Among 10 crystals that contain bismuth, the aim is one with a volume per atom of 27.755 Å³, within 0.600 Å³. Candidates are calculated one after another with r2SCAN+D4 in VASP.

For every candidate, the mean atomic mass is known in advance:

| candidate | structure | mean atomic mass (u) |
|---|---|---|
| BiTe | R-3m | 168 |
| Bi2Te3 | R-3m | 160 |
| LiBiO2 | P4mm | 62 |
| Bi2Se3 | R-3m | 131 |
| BiSbTe2Se | R3m | 133 |
| AgBiO2 | R-3m | 87 |
| Bi2SeSCl2 | Pmc2_1 | 100 |
| InTl2Bi3 | P4/mmm | 192 |
| Bi4Te4SeS | P2/m | 146 |
| Bi2Se | P-3m1 | 166 |

Earlier results for crystals that contain bismuth point to a rule that holds for most of them: a higher mean atomic mass goes with a larger volume per atom. The candidates were picked on that basis.

The search begins with Bi2Te3, whose volume per atom is 35.287 Å³. Too high. I moved to a lower mean atomic mass with Bi2SeSCl2 (100 u), which gives 27.475 Å³. This is the crystal in question. The search is finished after two runs.